The question here is which of 12 crystals that contain nickel has a degree of spin polarisation near the Fermi level of 37.1 %, within 2.0 %. The degree of spin polarisation near the Fermi level is calculated one candidate at a time with RPBE in VASP 6.6.1. For the relaxation of the crystal structures, PBE was used, a different method from the one behind these values. Before the search starts, the mean atomic mass of each candidate is known. The values are given below.

```json
[
  {"candidate": "HfCoNiSi2", "structure": "I-4m2", "mean atomic mass (u)": 70.46},
  {"candidate": "FeNi4Pt2", "structure": "R-3m", "mean atomic mass (u)": 97.25},
  {"candidate": "Ni3Pt", "structure": "C2/c", "mean atomic mass (u)": 92.79},
  {"candidate": "MnFeNi4Pt2", "structure": "C2/m", "mean atomic mass (u)": 91.96},
  {"candidate": "MnFeCo2Ni4", "structure": "P-4m2", "mean atomic mass (u)": 57.93},
  {"candidate": "Fe7Ni", "structure": "Im-3m", "mean atomic mass (u)": 56.20},
  {"candidate": "LaNiO3", "structure": "R-3c", "mean atomic mass (u)": 49.12},
  {"candidate": "MnNi", "structure": "CsCl type", "mean atomic mass (u)": 56.82},
  {"candidate": "Mn2Fe2Ni5Pt", "structure": "P4mm", "mean atomic mass (u)": 71.01},
  {"candidate": "Ni4PdPt", "structure": "R-3m", "mean atomic mass (u)": 89.38},
  {"candidate": "MnFeNi4Pd2", "structure": "P-4m2", "mean atomic mass (u)": 69.80},
  {"candidate": "NiPd", "structure": "WC type", "mean atomic mass (u)": 82.56}
]
```

Among crystals that contain nickel, a higher mean atomic mass has mostly been found together with a higher degree of spin polarisation near the Fermi level in earlier results, so this helped decide which candidate to try next.

The first candidate is FeNi4Pt2, and its degree of spin polarisation near the Fermi level comes out as 72.0 %. The value is too high. The next choice is therefore Mn2Fe2Ni5Pt, which has a lower mean atomic mass of 71.01 u, and its result is 47.5 %. The last two results give a straight line. The target lies at a mean atomic mass of about 59.87 u. Of the candidates left, MnFeCo2Ni4 is closest (57.93 u). It gives 35.8 %. This matches the target of 37.1 % within the tolerance, so the search among the crystals ends here.